Calculations with GFN1-xTB in tblite are used to find the biaxial strain in the (001) plane at which the strain normal to the plane of Al2Ga3As5 (I-4m2) comes to 1.8 %, within 0.2 %. The choice of setting is confined to -2, -1, +1 and +2 %, as runs cannot be performed anywhere else.

A first run was made at -2 %, giving 2.2 %. Because a crystal that is stretched in a plane usually gets thinner across it, a value that is too high indicates on which side the next setting should lie. The run is therefore made with -1 %. It gives 1.1 %. The search is concluded without a suitable setting being found. The target, 1.8 %, falls between the results for -2 % and -1 %, but both lie outside the tolerance. The best result is 2.2 %, obtained with -2 %, and the target would be reached at about -1.6 % by linear interpolation.